This section determines the isotropic strain at which CdI2 (CdI2 type) attains a width of the top valence band of 1.46 eV, with a tolerance of 0.03 eV. All runs use PBE+D3(BJ) in the unnamed plane-wave code. Only the settings -2.5, -2, -1.5, -1, -0.5, 0, +2, +2.5 and +3 % can be computed.

At 0 %, the calculation yields 1.18 eV.

This is too low. One run does not show which way to go, so a second run follows at +3 %. It gives 0.79 eV.

The last two runs define a straight line. It meets the target at roughly -2.15 %, so the next run is at -2 %. The value is 1.47 eV.

With this result the target is met within the tolerance. In total the search took three runs.